Let's find which of 13 crystals that contain chromium reaches a formation energy of -1.63 eV/atom, within 0.06 eV/atom. The formation energy of each candidate comes from PBE+D3(BJ) in VASP, one at a time. We can start from what earlier calculations tell us, namely the mean nearest-neighbour distance of each candidate:

```
candidate   structure  mean nearest-neighbour distance (Å)
CrNiO4           C2/m                                 1.90
VCrS4            P2/m                                 2.32
CrMoO6             Pm                                 1.67
CrBr2          rutile                                 2.57
Cr4Te3Se         P4mm                                 2.51
Cr2SiGeTe6         R3                                 2.55
CrBr2            C2/m                                 2.53
CrMoS3O3           Pm                                 1.86
CrMoS4          P-6m2                                 2.34
CrO3             Ama2                                 1.63
CrSiTe3           R-3                                 2.52
CrN            I4/mmm                                 1.92
NbCrS4             Cm                                 2.34
```

So for crystals that contain chromium, the earlier results suggest a rule: when the mean nearest-neighbour distance is larger, the formation energy is mostly higher too. We use that to pick candidates. For the first run we take CrN and get -0.24 eV/atom. The result is above the target, so we pick a crystal with a smaller mean nearest-neighbour distance, namely CrO3 at 1.63 Å, and get -1.64 eV/atom. That is within the tolerance, so this crystal is the one we were looking for, found after two runs.